# Biaxial strain in the (001) plane required for a given density in AlGa2SbAs2 (Cm)

Target: density of AlGa2SbAs2 (Cm) equal to 4.954 g/cm³, within 0.010 g/cm³. The biaxial strain in the (001) plane needed is found from PBEsol calculations in GPAW 26.7.0. No settings other than -2, -1, 0, +1 and +2 % can be run.

Starting at 0 %, a value of 4.890 g/cm³ is found.

Because stretching a crystal usually lowers its density, and the value obtained so far is too low, the search was moved to −1 %. This run gave 4.950 g/cm³. The value is within the tolerance, and the search was stopped here, after two runs.